Target: band gap of 3.653 eV ± 0.100 eV among 11 crystals of three elements. Candidates are calculated one by one with r2SCAN in GPAW 26.7.0. Geometry relaxation was done separately, with PBEsol.

Already available for all candidates is the mean atomic mass:

| candidate | structure | mean atomic mass (u) |
|---|---|---|
| Li7NbO6 | R3 | 17.0 |
| Ca2TeSe | R3m | 71.7 |
| CuAu2Sn | P4mm | 144.0 |
| GaAlN2 | Cm | 31.2 |
| AlIn3Au2 | Cmmm | 127.6 |
| TiTaAl2 | Pmmm | 70.7 |
| RbTlO2 | R-3m | 80.5 |
| V6As5P | P-62m | 59.3 |
| Ga3Sb2As | P-4m2 | 87.9 |
| Ga4InP5 | I-4 | 54.9 |
| Cd2SbCl | R3m | 95.5 |

The choice of candidates follows a trend seen earlier for crystals of three elements. Those with a higher mean atomic mass mostly have a smaller band gap.

The first candidate is Li7NbO6. Its band gap comes out as 4.290 eV.

Too high. GaAlN2, whose mean atomic mass is 31.2 u, is higher in mean atomic mass and gives 3.645 eV.

That is within the tolerance around the target of 3.653 eV, so this crystal is the answer. The search took two runs.